**Lattice parameter a of LaS (rock salt) as a function of pressure**

Calculations with VASP at the r2SCAN+D4 level are used to find the pressure at which LaS (rock salt) has a lattice parameter a of 5.8220 Å ± 0.0030 Å. Calculations are available only at 0, 1, 2 and 3 GPa.

The search starts at 0 GPa, which gives 5.8643 Å. Value so far: too high. Physically, pressure usually shortens the lattice parameters. The search therefore moves to 1 GPa, with the result 5.8427 Å. The last two runs, joined by a straight line, give an estimate of 2.0 GPa. At 2 GPa, the nearest setting available, the result is 5.8218 Å. The result matches 5.8220 Å within the tolerance. The search ends after three runs.